Here is how I looked for the pressure that brings the volume per atom of CdCl2 (R-3m) to 21.950 Å³, within 0.300 Å³. All runs used PET-MAD-S 1.6+D3(BJ) in UPET. Keep in mind that the calculations can only be done at 0, 1.5, 3 and 6 GPa.

Starting at 0 GPa, the calculation gave 24.678 Å³.

With the current value too high, and given that pressure lowers the volume per atom, the sensible next step was 3 GPa. It produced 22.559 Å³.

Since the last step moved toward the target without reaching it, I continued to 6 GPa and got 21.303 Å³.

Neither of the adjacent settings 3 GPa and 6 GPa gets within the tolerance, although 21.950 Å³ lies between what they give. The best of them is 3 GPa, with 22.559 Å³. By linear interpolation the target would be reached at about 4.5 GPa, which is not one of the available settings.